This search seeks the thickness of a film with (001) faces at which the electron affinity of LuN (rock salt) equals 3.12 eV within 0.01 eV, computed with PBE in VASP 6.6.1. The accessible settings are restricted to 7.1, 9.5, 11.9 and 14.3 Å.

At 9.5 Å, the result is 2.97 eV. This is too low, and one run does not show the direction, so a second run follows at 7.1 Å. It gives 2.86 eV.

The last step moved the wrong way. The next run, at 14.3 Å, gives 3.12 eV. This is within tolerance, and the search ends.